# Finding the right pressure for a target mean nearest-neighbour distance of VAl3 (I4/mmm)

The question here: at what pressure does the mean nearest-neighbour distance of VAl3 (I4/mmm) reach 2.56 Å, within 0.01 Å? We answer it with LDA calculations in VASP 6.6.1. Calculations can be done at 0, 3, 6 and 12 GPa and at no other settings.

The first run, at 0 GPa, gives 2.62 Å. So far the result is too high. We know that pressure usually brings the atoms closer together. That points us to 3 GPa, and this run gives 2.60 Å. Closer, but short of the target, so the next run is at 6 GPa, a bit further. Result: 2.59 Å. From a linear estimate, the target should lie near 15.0 GPa. The closest setting available is 12 GPa, giving 2.56 Å. That is within the tolerance, so the search ends here after four runs.